For TaNbN2 (Imm2), the aim is a minimum direct gap of 0.53 eV, within 0.03 eV. The question is what biaxial strain in the (001) plane gets there, and LDA calculations in SIESTA answer it. Not every setting is open to calculation. Runs can be carried out at -1.5, 0, +1.5 and +3 % only.

Starting at 0 %, the calculation gives 0.61 eV.

This lies above the target. A second run at -1.5 % is needed to find the direction, and it gives 0.77 eV.

Wrong direction, then. Trying +1.5 %, on the other side, gives 0.48 eV.

The search ends without a match. The settings 0 % and +1.5 % are neighbours, and the target of 0.53 eV lies between their results, yet neither comes within the tolerance. The closer of the two is +1.5 %, with 0.48 eV, and a straight line between the two results reaches the target at about +0.9 %.